Screening of crystals of four elements for a chosen minimum direct gap

Among 13 crystals of four elements, we search for one with a minimum direct gap of 2.330 eV within 0.100 eV. Candidates are computed one by one using rSCAN in VASP.

Previously calculated values of the mean nearest-neighbour distance for all candidates are collected in the table that follows.

| candidate | structure | mean nearest-neighbour distance (Å) |
|---|---|---|
| BaCaMg4P4 | P2/m | 2.68 |
| Al2GaInP4 | R3m | 2.38 |
| Si3Ge2SnN8 | C2 | 1.77 |
| Ba2SrSn3O9 | P4/mmm | 2.21 |
| NaLi2LaBi2 | P-3m1 | 3.00 |
| BaSrTi2O6 | R3m | 2.07 |
| Ga7As2P3N2 | Imm2 | 2.24 |
| AlInSbAs | P3m1 | 2.56 |
| MgCd2Te2S | I-4m2 | 2.69 |
| Al4Bi2SbAs | P-42m | 2.60 |
| Rb2NaInF6 | Fm-3m | 2.29 |
| KSr2AsI2 | P-6m2 | 3.32 |
| Ta3SbN4O4 | Cm | 1.94 |

Among crystals of four elements, a larger mean nearest-neighbour distance has mostly gone with a smaller minimum direct gap in earlier results. The choice of candidates follows this trend.

The first candidate, Ta3SbN4O4, gives a minimum direct gap of 2.849 eV.

A larger mean nearest-neighbour distance is needed, and Ba2SrSn3O9 (2.21 Å) is calculated next, returning 2.331 eV.

With this, the crystal sought is found after two runs.